Finding a crystal with a set formation energy among crystals of space group I4/mmm

The question for this entry: which of 10 crystals of space group I4/mmm has a formation energy of -0.42 eV/atom, within 0.10 eV/atom? We calculate the formation energy with MACE-MPA-0 in MACE, one candidate at a time. From earlier calculations we already know the mean nearest-neighbour distance of every candidate. Here they are:

```
candidate  mean nearest-neighbour distance (Å)
TaNb2C3                                   2.24
Ba3PdO4                                   2.34
PrNi2Sb2                                  2.69
Ba3Y2O6                                   2.32
CaLi2                                     3.16
Nb8Sn                                     2.85
NbPd3                                     2.79
K2SrTa2O7                                 2.17
Au2Pd                                     2.83
Y2InSn5                                   3.32
```

To pick candidates we lean on earlier results for crystals of space group I4/mmm: those with a larger mean nearest-neighbour distance mostly have a higher formation energy. The first candidate is PrNi2Sb2. Its formation energy comes out as -0.61 eV/atom. Too low. The next candidate is NbPd3, with a larger mean nearest-neighbour distance of 2.79 Å, and it gives -0.43 eV/atom. That is close enough to -0.42 eV/atom, and this crystal is the one we were after.